### Screening crystals that contain indium for a target mean nearest-neighbour distance

Which of 11 crystals that contain indium has a mean nearest-neighbour distance of 2.068 Å, to within 0.030 Å? Each candidate is calculated in turn with PBE+D3(BJ) in CP2K 2026.2.

The table below gives the known mean atomic mass of every candidate.

\begin{tabular}{lr}
\hline
candidate & mean atomic mass (u) \\
\hline
In4As3P (I-42m) & 89.4 \\
AlGaIn2O4 (P-3m1) & 48.8 \\
InAu (R-3m) & 155.9 \\
Ga6InSb4As3 (R3m) & 88.9 \\
Ga2InAs3 (I-4m2) & 79.8 \\
GaIn2AsN2 (P3m1) & 67.0 \\
GaIn2Sb3 (I-4m2) & 110.8 \\
In2Se3 (R-3m) & 93.3 \\
In2Te3 (R-3m) & 122.5 \\
AlIn2As3 (I-4m2) & 80.2 \\
Ga3InAs4 (P-43m) & 78.0 \\
\hline
\end{tabular}

In earlier results for crystals that contain indium, those with a higher mean atomic mass have mostly had a larger mean nearest-neighbour distance. This trend, which holds for crystals that contain indium, is used to guide the choice.

The first candidate is In2Te3, with a mean nearest-neighbour distance of 2.958 Å.

As the result is too high, the search moves to a lower mean atomic mass, choosing AlGaIn2O4 (48.8 u). This gives 2.055 Å.

This is the crystal being sought, so the search ends here.